The aim was to find the strain along [11-20] under uniaxial stress at which the mean nearest-neighbour distance of NbWTe2S2 (P3m1) reached 2.571 Å, within 0.001 Å. This was determined by calculations with rVV10 in the unnamed code. The runs were restricted to the following settings: -3, -2, -1 and 0 %.

Starting at 0 %, the calculation returned 2.588 Å. The result up to this point was too high. Because stretching a crystal usually moves its atoms apart, the setting was changed to -1 %. This gave 2.582 Å.

From the last two runs, a linear estimate placed the target at roughly -2.8 %. The nearest setting available was -3 %, which gave 2.571 Å. With this value inside the tolerance, the search was complete after three runs.